At what share of Hf replaced by Zr does the Young's modulus of HfWN2 (P-6) reach 366.33 GPa, within 0.80 GPa? We answer this with PET-OMat-S calculations in UPET 0.3.1. Pick from 0, 33.3, 66.7 and 100 %. Those are the only settings we can run.

We start at 33.3 %. The result is 371.93 GPa. The result is too high. To see which way to go, we need a second run. At 66.7 % we get 370.05 GPa. Good direction, but we need more. At 100 % the result is 366.21 GPa. That is within the tolerance, so the search stops here.